## Finding the strain along [100] under uniaxial stress that gives YScAl2N4 (Pmm2) a chosen density

Here we search for the strain along [100] under uniaxial stress that brings the density of YScAl2N4 (Pmm2) to 4.83 g/cm³, to within 0.01 g/cm³. Each trial is a calculation with PBEsol in Quantum ESPRESSO 7.5. Only -4.5, -3, -1.5 and 0 % are available as settings for the runs, and any answer must be chosen from among them.

At 0 %, the starting point of the search, the result is 4.75 g/cm³. With a value that is too low, we can use what physics tells us to pick the next setting. In this case stretching a crystal usually lowers its density, which points toward -1.5 %, and that setting gives 4.79 g/cm³.

If we draw a straight line through the two most recent results, it meets the target near -3.0 %. We therefore run at -3 %, the closest available setting, and get 4.83 g/cm³. The result lies within the tolerance, which means the search is finished. Reaching 4.83 g/cm³ took three runs.